## The minimum direct gap of MoS2 (P6_3/mmc) as a function of biaxial strain in the (0001) plane

The aim was to find the biaxial strain in the (0001) plane at which MoS2 (P6_3/mmc) has a minimum direct gap of 1.992 eV, to within 0.010 eV, using LDA (VWN) calculations in FLEUR MaX-R8.1. Each structure was first relaxed with PBE+D3(BJ), and these calculations started from the result. The available runs are restricted to -2.4, -1.6, -0.8 and 0 %, and intermediate settings were not computed.

The first run, at 0 %, gives 1.698 eV. With the first run at an extreme setting giving too low a value, there was only one way to go, and -0.8 % was run next, giving 1.791 eV. A straight line through the last two runs reaches the target at about -2.53 %. The nearest available setting is -2.4 %, which gives 1.988 eV. The result falls within the tolerance, so no further runs are needed. In total the search took three runs.